**Search for the biaxial strain in the (001) plane that yields a target volume per atom in Au4SnPbP4 (Amm2)**

For Au4SnPbP4 (Amm2), the biaxial strain in the (001) plane yielding a volume per atom of 20.70 Å³ to within 0.03 Å³ is sought. PBE calculations with the unnamed code are used for this purpose. Calculations were restricted to -2.25, -1.5, -0.75 and 0 %.

The first run, at 0 %, gives 21.38 Å³. The value obtained so far was too high. Since stretching a crystal usually gives it more volume, the search was moved to −1.5 %, where 20.91 Å³ was obtained. Linear estimation based on the last two runs gives a setting of about −2.17 %. The run at −2.25 %, the closest available, results in 20.69 Å³. The target of 20.70 Å³ is thus met within the tolerance, and no further runs were required.